### On finding a specified maximum gap near the Fermi level among point defects in crystals that contain gallium

Calculations with r2SCAN in VASP are used to find, among 8 point defects in crystals that contain gallium, one with a maximum gap near the Fermi level of 0.60 eV within 0.05 eV. Each calculation treats a single candidate.

The following table lists the candidates together with their distance to the site's neighbours, taken from earlier calculations.

\begin{tabular}{lrrr}
\hline
candidate & crystal structure & defect & mean distance to neighbours (Å) \\
\hline
Al3GaIn2Sb6 & Cm & 16.7\% Te & 2.8634 \\
Ga2In2AsP3 & R3m & Se-doped, cell of 32 atoms & 2.6531 \\
GaAgTe2 & I-42d & Ti-doped, cell of 32 atoms & 2.6872 \\
Ga4InP5 & R3m & 8.33\% Zn & 2.3687 \\
Ga5InP6 & P3m1 & Ge-doped, cell of 36 atoms & 2.4161 \\
Li3AlGa2O6 & C2/m & Zn-doped, cell of 48 atoms & 2.1560 \\
Ga4GeO8 & C2/m & 12.5\% Pb & 2.2640 \\
GaIn2As3 & Imm2 & Ge-doped, cell of 30 atoms & 2.5350 \\
\hline
\end{tabular}

In earlier results for point defects in crystals that contain gallium, the distance to the site's neighbours and the maximum gap near the Fermi level mostly move in opposite directions, a larger distance to the site's neighbours corresponding to a smaller maximum gap near the Fermi level. This trend directs the search. Starting with Ga4GeO8 with 12.5% Pb, one obtains 1.63 eV. The value lies above the target. Choosing a larger distance to the site's neighbours, the next candidate is Ge-doped Ga5InP6 at 2.4161 Å, giving 0.89 eV. A linear estimate from the last two results puts the target near a distance to the site's neighbours of 2.4757 Å. The closest remaining candidate is Ge-doped GaIn2As3, with 2.5350 Å, which yields 0.24 eV. The search ends without a match. Judging by the results so far and by the rule that guided the search, the wanted crystal should have a distance to the site's neighbours between 2.4161 Å and 2.5350 Å, yet none of the untried candidates falls in that interval. The closest result was that of Ge-doped Ga5InP6, at 0.89 eV.